We look for the biaxial strain in the (001) plane that gives Ni3Sn2Bi2 (C2/m) a density of 10.10 g/cm³, to within 0.01 g/cm³. Each run is a PET-OMat-S calculation in UPET. Only a limited set of settings is available. It consists of -1.5, -0.75, 0, +0.75 and +1.5 %.

At 0 %, the first run gives 10.00 g/cm³. We know that stretching a crystal usually lowers its density. The current value is too low. This points to -1.5 % as the next setting. The result is 10.14 g/cm³. A straight line through the last two runs reaches the target near -1.07 %. The closest available setting is -0.75 %. It gives 10.07 g/cm³. The search ends without a match. Settings -1.5 % and -0.75 % are neighbours, and 10.10 g/cm³ falls between their results. Both miss the tolerance. Of the two, -0.75 % comes closest at 10.07 g/cm³. Linear interpolation puts the target near -1.07 %.